A crystal is sought among 11 crystals of three elements whose Debye temperature lies within 20.00 K of 405.33 K. The candidates are calculated in turn with PBE+D3(BJ), run in GPAW. Earlier calculations give the following values of mean nearest-neighbour distance for the candidates.

| candidate | structure | mean nearest-neighbour distance (Å) |
|---|---|---|
| GaB3P4 | P-43m | 2.04 |
| Al2SbAs | P-4m2 | 2.53 |
| CaMg2Sb2 | P-3m1 | 2.90 |
| In3AsP2 | I-4m2 | 2.57 |
| LaSnPb2 | P4/mmm | 3.42 |
| Ga4As3P | P-43m | 2.42 |
| Ga4AsP3 | P-43m | 2.39 |
| Al3AsP2 | P3m1 | 2.38 |
| Al3SbAs2 | I-4m2 | 2.50 |
| Mg2AsBr | R3m | 2.55 |
| LiBeP | P4/nmm | 2.30 |

For crystals of three elements, earlier results suggest that a larger mean nearest-neighbour distance usually comes with a lower Debye temperature, so the choice follows that trend.

We start with Al2SbAs, which gives 325.75 K. The result is below the target. The next candidate should have a smaller mean nearest-neighbour distance, and Al3AsP2 (mean nearest-neighbour distance 2.38 Å) gives 474.25 K. From a linear estimate, the target corresponds to a mean nearest-neighbour distance of roughly 2.45 Å. We therefore calculate Ga4As3P, whose mean nearest-neighbour distance of 2.42 Å is nearest to this, and obtain 347.66 K. The last value is too low. Choosing a smaller mean nearest-neighbour distance leads to Ga4AsP3, with a mean nearest-neighbour distance of 2.39 Å, which gives 395.77 K. This crystal is the one sought, and the search ends.